The aim here is to find at which pressure the change in volume per atom of Si5Sn2C (Cmm2) comes to -3.26 %, within 0.20 %. I answer this with PBE+D3 calculations in CP2K. Calculations can be carried out only at the following settings: 1, 2, 3 and 4 GPa.

I started the search at 4 GPa, which gave -4.44 %. My first run, at an end of the range of settings, fell short of the target. With every remaining setting on one side of it, I continued with 2 GPa and obtained -2.33 %. The last two runs, joined by a straight line, point to about 2.9 GPa. At 3 GPa, the closest available setting, I obtained -3.37 %. This lies within the tolerance around the target of -3.26 %, so I ended the search after three runs.